We search 9 crystals that contain bismuth for one with a bulk modulus of 20.0 GPa, within 3.0 GPa, and calculate the bulk modulus with LDA in SIESTA for one candidate at a time.

The table shows the mean nearest-neighbour distance of every candidate, taken from earlier calculations.

```
candidate,structure,mean nearest-neighbour distance (Å)
InBi,zinc blende,2.890
Bi3Sb5,R3m,2.956
BiO2,I4_1/amd,2.234
Na6BiSb,P-6m2,3.065
Ba2BiAsO6,Fm-3m,2.125
SiPbBiSb,R3m,2.718
Bi2S3,R-3m,2.783
Zn2BiBr,R3m,2.639
CsBi2,cubic Laves,3.591
```

For crystals that contain bismuth, earlier results show that the bulk modulus mostly falls as the mean nearest-neighbour distance rises, with a larger mean nearest-neighbour distance giving a lower bulk modulus. This steers the search.

For InBi, the first candidate, we get 40.1 GPa. Too high. We therefore turn to Na6BiSb, whose mean nearest-neighbour distance is larger at 3.065 Å, and obtain 21.8 GPa. With this result the crystal matches 20.0 GPa, and the search stops after two runs.